Search over biaxial strain in its plane for a target film height of BiSbS3 (single layer)

Calculations with PET-MAD-S 1.6 in UPET 0.3.1 were used to find at which biaxial strain in its plane the film height of BiSbS3 (single layer) came to 6.890 Å, within 0.010 Å. Runs were possible only at 0, +0.8, +1.6 and +2.4 %.

The first calculation was done at 0 % and gave 6.963 Å.

The value from the first run, made at the edge of the available settings, was too high. This left settings on one side only. +0.8 % came next and gave 6.888 Å. This met the target within the tolerance. In all, two runs were made.